The question is at which biaxial strain in its plane the band gap of ZrHf2Se4S2 (single layer) reaches 1.21 eV, within 0.03 eV. I approached it with HSE06@PBE calculations in GPAW. Structural relaxation was carried out separately, with PBE, prior to these calculations. Calculations can only be run at the following settings: -2, -1, 0, +1 and +2 %.

At +1 %, the calculation gives 1.66 eV.

The value is above the target. Since one point does not indicate the direction, I tried −1 % next, which gave 1.38 eV.

Linearly, the target would be reached at about −2.2 %. The nearest setting available is −2 %, and it yields 1.23 eV.

With the result inside the tolerance, the search stops at this point.